Which share of Li replaced by Na gives Li (bcc) a density of 1.046 g/cm³? We accept any result within 0.020 g/cm³. To find out, we run PET-OMAD-S calculations in UPET. Keep in mind that only a few settings are available. They are 0, 25, 75 and 100 %.

Let us start with 0 %. The result is 0.570 g/cm³. A result that is too low at the outermost setting leaves only one direction open. The subsequent run therefore used 75 %, for which the value was 0.980 g/cm³.

We are getting closer. To reach the target, we go further, to 100 %. This yields 1.053 g/cm³. That is what we wanted. The target of 1.046 g/cm³ is reached within the tolerance, and the search ends after three runs. Interpolating between our results gives a more precise estimate. The value 1.046 g/cm³ would be reached at roughly 97.6 %.